The maximum zone-centre phonon frequency without LO shift of crystals of four elements and the search for a wanted value

Among 12 crystals of four elements, we look for one whose maximum zone-centre phonon frequency without LO shift comes to 298.0 cm⁻¹ within 30.0 cm⁻¹, calculating the maximum zone-centre phonon frequency without LO shift with PET-MAD-S 1.6 in UPET for one candidate after another. For guidance we have the mean atomic mass of each candidate, which is known in advance and given in the following table.

| candidate | structure | mean atomic mass (u) |
|---|---|---|
| SiGe3Sn2N8 | Pm | 42.53 |
| GaIn6As5P2 | R3m | 85.37 |
| LaYNi2Se6 | P4/mmm | 81.90 |
| LiAlCd2Se4 | I-42m | 71.83 |
| NbVBC | P3m1 | 41.67 |
| LaScAlN3 | P3m1 | 42.14 |
| Ga8Sb3As2P3 | P3m1 | 72.86 |
| CaMgHN | I-4m2 | 19.85 |
| ScAl2GaN4 | R-3m | 28.08 |
| TaNbP2O10 | Pm | 35.41 |
| WSiSn2O8 | R3m | 48.11 |
| Ta3NbWC5 | Imm2 | 87.97 |

Earlier results for crystals of four elements show that those with a higher mean atomic mass mostly have a lower maximum zone-centre phonon frequency without LO shift. This guides the choice among the candidates.

1. The first candidate is CaMgHN, whose maximum zone-centre phonon frequency without LO shift comes out as 1039.0 cm⁻¹.
2. This is too high, so a crystal with a higher mean atomic mass comes next: LiAlCd2Se4, whose mean atomic mass is 71.83 u. It gives 350.9 cm⁻¹.
3. On a linear estimate from the last two results, the target corresponds to a mean atomic mass of roughly 75.83 u. The closest remaining candidate is Ga8Sb3As2P3, at 72.86 u, which yields 360.9 cm⁻¹.
4. With Ga8Sb3As2P3 the result moves away from the target rather than towards it. The mean atomic mass is thus not all that matters, though it still guides the further search. To bring the result down, a crystal with a higher mean atomic mass is chosen, namely GaIn6As5P2 at 85.37 u, and it yields 322.3 cm⁻¹.

The value lies within the tolerance, so this is the crystal the search was meant to find.